# Finding the biaxial strain in the (001) plane that gives TiO2 (P4_2/mnm) a chosen volume per atom

The aim is to find the biaxial strain in the (001) plane that brings the volume per atom of TiO2 (P4_2/mnm) to 10.70 Å³ within 0.02 Å³. We calculate this with MACE-MPA-0+D3(BJ) in MACE 0.3.16. We compute this quantity only at -1.5, -0.75, 0, +0.75 and +1.5 %.

The search begins at 0 %, which yields 10.48 Å³. So far the value is too low. The known trend that stretching a crystal usually gives it more volume points toward +0.75 %, and the run there produces 10.58 Å³. A straight line through the last two runs reaches the target at about +1.65 %. The nearest available setting, +1.5 %, gives 10.69 Å³. This result lies within the tolerance, and the search ends.